## Finding the biaxial strain in the (0001) plane that gives Hf5C2N3 (R-3m) its wanted volume per atom

For Hf5C2N3 (R-3m), we search for the biaxial strain in the (0001) plane that brings the volume per atom to 12.032 Å³, within 0.030 Å³. Each run uses SevenNet-l3i5 in SevenNet. Only the settings -4.5, -3, -1.5 and 0 % are available for a run, and the search stays within them.

We start at -3 % and obtain 11.620 Å³. So far the value is too low. We know that stretching a crystal usually gives it more volume. This points to 0 % as the next setting, and it yields 12.051 Å³. This meets the target: at 0 %, the value is 12.051 Å³. In total, the search needs two runs. Exactly 12.032 Å³ would correspond to about -0.13 %, interpolating between the runs.